Here we search 13 crystals that contain vanadium for one with a Debye temperature of 561.2 K, accepting a deviation of 20.0 K. The calculations, made one candidate at a time, use PBE in the unnamed code. The table below gives the mean atomic mass of each candidate, which is known in advance.

| candidate | structure | mean atomic mass (u) |
|---|---|---|
| VWO4 | Cmmm | 49.8 |
| TaVN2 | Imm2 | 65.0 |
| TaV2 | cubic Laves | 94.3 |
| NbVW2 | C2/m | 127.9 |
| VSi2 | P6_222 | 35.7 |
| VSi2 | P6_422 | 35.7 |
| VN | WC type | 32.5 |
| VO2 | P2_1/c | 27.6 |
| HfVSi2 | Pmmm | 71.4 |
| V2In4O7 | P-3m1 | 51.8 |
| Ba3V2O7 | I4/mmm | 52.2 |
| HfVN2 | P-6m2 | 64.4 |
| K2TaVO6 | P4/mmm | 40.6 |

Earlier results for crystals that contain vanadium show that those with a higher mean atomic mass mostly have a lower Debye temperature. We use this trend to guide our choice.

1. To begin with, we calculate VSi2 (P6_222) and find a Debye temperature of 792.5 K.
2. The result exceeds the target. Following the rule of thumb, we move to a higher mean atomic mass and calculate HfVN2, whose mean atomic mass is 64.4 u. The result is 558.0 K.

Its value matches the target of 561.2 K within the tolerance, so this crystal is the one we sought.